## Which of the crystals that contain zinc meets the minimum direct gap target

Goal: find which of 11 crystals that contain zinc has a minimum direct gap of 2.6 eV, within 0.1 eV. The minimum direct gap is calculated for one candidate at a time with PBE in ABINIT. Before these runs, all structures were relaxed using PBEsol. Candidates with their known mean atomic mass:

```json
[
  {"candidate": "Zn6TeSe3S2 (C2)", "mean atomic mass (u)": 68.4},
  {"candidate": "ZnCdTe2 (P3m1)", "mean atomic mass (u)": 108.2},
  {"candidate": "ScZnAlO4 (R3m)", "mean atomic mass (u)": 28.8},
  {"candidate": "MgZnSeS (R3m)", "mean atomic mass (u)": 50.2},
  {"candidate": "ZnCdSe2 (P3m1)", "mean atomic mass (u)": 83.9},
  {"candidate": "MgZn2In2O6 (R3m)", "mean atomic mass (u)": 43.7},
  {"candidate": "ScZnGaO4 (R3m)", "mean atomic mass (u)": 34.9},
  {"candidate": "Zn2SeS (R3m)", "mean atomic mass (u)": 60.4},
  {"candidate": "MgZn2S3 (R3m)", "mean atomic mass (u)": 41.9},
  {"candidate": "Ba2ZnN2 (I4/mmm)", "mean atomic mass (u)": 73.6},
  {"candidate": "CdZnS2 (P3m1)", "mean atomic mass (u)": 60.5}
]
```

Among crystals that contain zinc, a higher mean atomic mass has mostly gone with a smaller minimum direct gap in earlier results, so that guides which candidate to try.

The search begins with ZnCdSe2, whose minimum direct gap is 0.8 eV. That is below the target, so the next candidate should have a lower mean atomic mass: ScZnGaO4, whose mean atomic mass is 34.9 u. It gives 2.5 eV. This is the crystal sought, and the search ends.